Crystals that contain gallium: search for a crystal with the required band gap

This record covers a search among 12 crystals that contain gallium for a band gap of 1.43 eV within 0.08 eV. The band gap of each candidate was calculated individually, using r2SCAN in VASP 6.6.1. The geometries used were taken from prior relaxations with PBEsol.

For all candidates, the mean atomic mass was available beforehand, as listed below.

```
candidate      structure  mean atomic mass (u)
NbGaNi2          Heusler                 70.00
Ga6Se7            P2_1/m                 74.70
Ga2InBi2P          I-4m2                117.20
NaGaTe2           I4/mcm                 86.98
Al4GaP5               Cm                 33.25
GaAl3N4            Pm-3m                 25.84
ZnGa2Ni            P-3m1                 65.88
Al2GaInTe2Se2         C2                 81.46
Ga3InSb2P2          Fmm2                 78.68
AlGa2InP3N            Pm                 48.52
ScGa2InN4           Imma                 44.41
Ga2InP3             P3m1                 57.86
```

For crystals that contain gallium, earlier results indicated that the band gap was mostly smaller where the mean atomic mass was higher. The search made use of this.

Al2GaInTe2Se2 was calculated first. Its band gap came out at 0.00 eV. Since the value fell short of the target, ScGa2InN4 was chosen for its lower mean atomic mass of 44.41 u. The result was 1.38 eV. ScGa2InN4 gave 1.38 eV and met the target. The search was closed after two runs.